Target: a density of states near the Fermi level of 0.138 states/eV per atom for Si4Ge3Sn2C3 (Cm), give or take 0.004 states/eV per atom. The setting to find is the biaxial strain in the (010) plane. Calculations are done with PBEsol in GPAW 26.7.0. The crystal structures were relaxed beforehand with r2SCAN, a different method from the one used here. The available settings are -2.4, -1.2, 0 and +2.4 %. There are no runs at any other setting.

First run, at +2.4 %: 0.197 states/eV per atom.

Too high at an extreme setting means the search can only move one way. The next run uses 0 % and returns 0.145 states/eV per atom.

Same direction, one step further: -1.2 %, with 0.125 states/eV per atom.

So the target of 0.138 states/eV per atom is bracketed by the neighbours -1.2 % and 0 %, yet both fall outside the tolerance. That ends the search with no setting found. 0 % is closest, giving 0.145 states/eV per atom. On a straight line between the two, the target would sit at about -0.4 %.